### Pressure needed for a given effective electron mass of AsI3 (R-3)

This search looks for the pressure at which AsI3 (R-3) has an effective electron mass of 0.507 mₑ, within 0.010 mₑ. Each run uses r2SCAN in GPAW. The crystal structures were relaxed with r2SCAN+D3(BJ) before these calculations. Runs are available only at 0, 0.5, 1 and 1.5 GPa.

The first setting is 0 GPa. It gives 0.695 mₑ. The starting setting was the most extreme one available. Its value exceeded the target. Settings on the far side do not exist, so the search moved the other way. With 0.5 GPa, the value is 0.565 mₑ. The value moved toward the target but fell short. So the next run goes further, to 1 GPa. It gives 0.501 mₑ. The search finished after three runs. The last result is within the tolerance. The runs, interpolated, reach exactly 0.507 mₑ at about 0.953 GPa.